## Finding the biaxial strain in the (0001) plane that gives Si5Ge4Sn (R3m) a desired mean nearest-neighbour distance

Here the question is at which biaxial strain in the (0001) plane the mean nearest-neighbour distance of Si5Ge4Sn (R3m) comes to 2.411 Å (within 0.001 Å). Calculations with PET-OMAD-S in UPET 0.3.1 provide the answer. Runs are available at -1.6, -0.8, 0, +0.8 and +1.6 % and at no other settings.

The first run, at −1.6 %, gives 2.398 Å. The value so far is too low. Since stretching a crystal usually moves its atoms apart, the next run moved to −0.8 %, which gave 2.402 Å.

Following a straight line through the two most recent runs, we expect the target around +1.00 %. At +0.8 %, the nearest available setting, we obtain 2.411 Å. This is close enough to 2.411 Å to satisfy the tolerance, and the search stops at this point.